## Solution: choosing the biaxial strain in the (001) plane that gives BaSrRuO4 (I4mm) its wanted density of states near the Fermi level

Problem: at which biaxial strain in the (001) plane does the density of states near the Fermi level of BaSrRuO4 (I4mm) reach 0.38 states/eV per atom, within 0.01 states/eV per atom? Calculations with PBEsol in GPAW 26.7.0 answer this. At settings other than -4.5, -3, -1.5 and 0 %, no runs are possible.

A first calculation at 0 % yields 0.50 states/eV per atom. Result of the first run: too high, at an extreme setting. That leaves the settings on one side only. Next: -3 %, which gives 0.42 states/eV per atom. A straight line through the last two runs reaches the target at about -4.5 %. The nearest available setting is -4.5 %, which gives 0.38 states/eV per atom. That result is close enough to the target of 0.38 states/eV per atom, and the search stops after three runs.